We want to find the biaxial strain in the (001) plane at which BaSr3O4 (Pm-3m) has a volume per atom of 17.52 Å³, allowing a tolerance of 0.05 Å³. The calculations use LDA+SOC in the unnamed code. The calculations are restricted to the following settings: -2, -1, 0, +1 and +2 %.

The first run, at 0 %, gives 17.30 Å³. With the value too low, the choice of the next setting follows from the fact that stretching a crystal usually gives it more volume. Accordingly, +1 % is tried next, and it yields 17.55 Å³.

The search is therefore complete after two runs. An interpolation between the calculated points places the exact value of 17.52 Å³ near +0.88 %.